# The in-plane stress of BP (P-6m2) as a function of biaxial strain in the (0001) plane

The question taken up next concerns BP (P-6m2): which biaxial strain in the (0001) plane gives it an in-plane stress of 8.114 GPa, to within 0.900 GPa? It is settled by calculations with LDA in GPAW. Calculations are available at -2, -1, +1 and +2 % and at no other settings.

A first calculation is made at -2 % and returns -12.236 GPa. It is known that more stretching needs more tensile stress. Given a value that is too low, the search turns to +1 %, where the result is 5.221 GPa.

The change was right in direction but too small. A run at +2 %, further along, yields 9.941 GPa. The neighbouring settings +1 % and +2 % bracket the target of 8.114 GPa, yet neither result lies within the tolerance. The closer of the two is +2 %, with 9.941 GPa. A straight line between the two results reaches the target at about +1.6 %.

The complete sequence of runs, as carried out, is summarised in the following table.

| strain (%) | in-plane stress (GPa) |
|---|---|
| -2 | -12.236 |
| 1 | 5.221 |
| 2 | 9.941 |